## Pressure as a handle on the volume per atom of BeTe (NiAs type)

Let's find, for BeTe (NiAs type), the pressure at which the volume per atom is 17.23 Å³, allowing 0.20 Å³ either way. The calculations are done with r2SCAN in GPAW 26.7.0. The runs available to us cover 0, 5, 10 and 20 GPa, and nothing in between.

The first run, at 20 GPa, gives 15.92 Å³. So far the result is too low. We know that pressure lowers the volume per atom. That points us to 5 GPa, which comes out at 18.14 Å³. From a linear estimate based on the last two runs, the target should be near 11.1 GPa, so the next run is at 10 GPa, the nearest available, giving 17.24 Å³. Close enough to 17.23 Å³, and the search ends after three runs.